**Searching over the pressure for a chosen lattice parameter a of K2BrCl (P4/mmm)**

Here the goal is a lattice parameter a of 4.3401 Å for K2BrCl (P4/mmm), within 0.0100 Å, and the setting to vary is pressure. All runs use PBE in Quantum ESPRESSO 7.5. As for the grid, it covers 0, 1.5, 3 and 4.5 GPa and nothing in between, since no other settings could be run.

First try: 0 GPa, which gives 4.6316 Å.

Given that pressure usually shortens the lattice parameters and that the result is too high, 3 GPa is next. That run returned 4.4151 Å.

The last two results, joined by a straight line, hit the target at roughly 4.0 GPa. So next is 4.5 GPa, giving 4.3448 Å.

That meets the target: 4.5 GPa gives 4.3448 Å, after three runs.